For KBe2BO3F2 (R-3c), the question was at which strain along [0001] under uniaxial stress its volume per atom would equal 11.712 Å³, to within 0.020 Å³. Runs with PBEsol in VASP 6.6.1 were made to answer it. Runs could be performed only at -1.2, 0, +1.2 and +2.4 %.

The first run, at 0 %, gave 11.845 Å³. Because stretching a crystal usually gives it more volume, and the value obtained so far was too high, the appropriate next setting was -1.2 %. It gave 11.721 Å³. The result lay within the tolerance of the target, so the search for 11.712 Å³ was complete after two runs.